Data on TiN (rock salt): share of Ti replaced by Zr and the resulting mean nearest-neighbour distance

The aim is to find the share of Ti replaced by Zr at which the mean nearest-neighbour distance of TiN (rock salt) reaches 2.28 Å, to within 0.01 Å. The mean nearest-neighbour distance is calculated with PBEsol in VASP. Calculations are available only at the following settings: 0, 25, 50, 75 and 100 %.

The first run, at 75 %, gives 2.24 Å.

The value is too low. As a single run gives no direction, a second is made at 100 %, giving 2.28 Å. That is close enough to 2.28 Å, and no further runs are made. In total two runs were needed.